Exercise: which of 11 crystals of space group P1 has a density of 3.28 g/cm³, within 0.10 g/cm³? The density is calculated with HSE06 in the unnamed code, one candidate at a time. The mean atomic mass of each candidate is already known. It is listed below.

| candidate | mean atomic mass (u) |
|---|---|
| Ga2CuAgTe2SeS | 84.6 |
| Ti3GeN4O2 | 30.4 |
| CdAg2SnTe3S | 107.7 |
| Zn2HgSe3 | 94.7 |
| Ge3Se5O | 69.9 |
| In2Cu2TeSeS2 | 78.4 |
| In4Cu4TeSe3S4 | 75.4 |
| Al8AgAu4Pt3 | 106.1 |
| ZnCu2GeTeSe3 | 78.7 |
| AlGaCu2SeS3 | 49.9 |
| ZnBeTeSe | 70.2 |

What do earlier results tell us? For crystals of space group P1, the density is mostly higher when the mean atomic mass is higher. We pick candidates with this in mind.

1. The first candidate is In4Cu4TeSe3S4. Its density comes out as 5.25 g/cm³.
2. The result lies above the target. So we turn to AlGaCu2SeS3, which has a lower mean atomic mass of 49.9 u. Its value is 4.23 g/cm³.
3. Too high. We move to a lower mean atomic mass and choose Ti3GeN4O2 (30.4 u). This gives 3.21 g/cm³.

The search ends here, since this crystal is the one we looked for.